Question: for which strain along [100] under uniaxial stress is the uniaxial stress of ZrO2 (Pca2_1) equal to -3.362 GPa, within 0.600 GPa? I settle it with calculations at the MACE-MPA-0 level in MACE 0.3.16. Only the following settings can be computed: -2.4, -1.2, +1.2 and +2.4 %.

Starting at -2.4 %, I get -6.966 GPa.

The result is too low. I know that more stretching needs more tensile stress, so the next setting is -1.2 %. It gives -3.367 GPa. I am now within the tolerance of the target and stop after two runs.